Take K2BiSbO6 (R3). We change its biaxial strain in the (10-10) plane until the density is 5.08 g/cm³, within 0.02 g/cm³. The calculations are PBE, done in VASP 6.6.1. There are runs at -4.5, -3, -1.5 and 0 %. Those are the only settings we can use.

Start with 0 %. The value comes out at 4.92 g/cm³.

The value came out too low. What we know is that stretching a crystal usually lowers its density. So −1.5 % is the sensible next step. It gives 5.02 g/cm³.

The last two runs define a straight line. That line reaches the target around −2.4 %. So we go to −3 %, which gives 5.12 g/cm³.

We have bracketed 5.08 g/cm³ between −3 % and −1.5 %. There is no setting between these two. Neither result is close enough. The best we have is −3 %, at 5.12 g/cm³. Interpolating linearly, the target would sit at about −2.4 %.

Below is the full list of runs. Each row is one run, in the order it was made.

| strain (%) | density (g/cm³) |
|---|---|
| 0 | 4.92 |
| −1.5 | 5.02 |
| −3 | 5.12 |